Which share of S replaced by P gives the wanted mean nearest-neighbour distance for YS (rock salt)

Question: at which share of S replaced by P does the mean nearest-neighbour distance of YS (rock salt) come to 2.84 Å, within 0.01 Å? I answer it with SevenNet-0 calculations in SevenNet 0.13.0. I have no settings other than 0, 25, 50, 75 and 100 % to work with.

First run, at 50 %: 2.80 Å. Too low. One run does not show which way to go, so I try 75 %. It gives 2.82 Å. Drawing a straight line through the last two results, I expect the target at about 100 %. At 100 %, the nearest setting, the result is 2.84 Å. This is close enough to 2.84 Å. The search ends after three runs.